For 15 crystals of space group P6_3/mmc that contain carbon, the question is which one has a volume per atom of 12.858 Å³ within 0.200 Å³. Runs use PET-OMAD-S with UPET, one crystal at a time.

For every candidate the mean atomic mass is available beforehand:

| candidate | mean atomic mass (u) |
|---|---|
| Ti4AlC3 | 31.81 |
| Zr2TlC | 99.71 |
| Ti2CS | 34.95 |
| Hf3C2 | 111.90 |
| AlC | 19.50 |
| TiAl3C3 | 23.55 |
| Nb2AsC | 68.19 |
| Ta3AlC2 | 98.98 |
| HfC | 95.25 |
| Ti3SiC2 | 32.62 |
| Nb3AlC2 | 54.95 |
| Nb4AlC3 | 54.33 |
| V2PC | 36.22 |
| Ti2Al3C4 | 24.97 |
| MoC | 53.98 |

Among crystals of space group P6_3/mmc that contain carbon, a higher mean atomic mass has mostly gone with a larger volume per atom in earlier results. The choice of the next candidate relies on this, within crystals of space group P6_3/mmc that contain carbon only. The first candidate is Ti4AlC3, with a volume per atom of 11.809 Å³. Below target, so a higher mean atomic mass is needed. MoC, at 53.98 u, gives 11.763 Å³. Contrary to the rule of thumb, MoC moves the result away from the target, which shows that the mean atomic mass is not the only factor. The search continues. The next candidate, Nb2AsC, has a higher mean atomic mass of 68.19 u and gives 14.063 Å³. By linear estimate from the last two results, the target lies near a mean atomic mass of 60.75 u. The closest remaining candidate, Nb3AlC2 at 54.95 u, gives 13.272 Å³. A straight line through the last two results puts the target at a mean atomic mass of about 48.02 u. Nb4AlC3 comes nearest among those left (54.33 u) and gives 12.741 Å³. With this result the crystal meets the target of 12.858 Å³, after five runs in all.